This part of the report searches for the pressure that gives Ti4Si3Ge (P2/m) a volume per atom of 14.551 Å³, within 0.070 Å³, based on calculations with PBEsol in VASP 6.6.1. Only the settings 0, 5, 10 and 15 GPa were available for the runs.

Starting at 10 GPa, the calculation returns 13.567 Å³.
It is known that pressure lowers the volume per atom. As the current value was too low, this pointed towards 5 GPa, and that run returned 13.995 Å³.
From a linear estimate based on the last two runs, the target should be reached at about -1.5 GPa. Running at the nearest available setting, 0 GPa, gives 14.546 Å³.
As this falls within the allowed deviation from 14.551 Å³, the search stopped here, having taken three runs in total.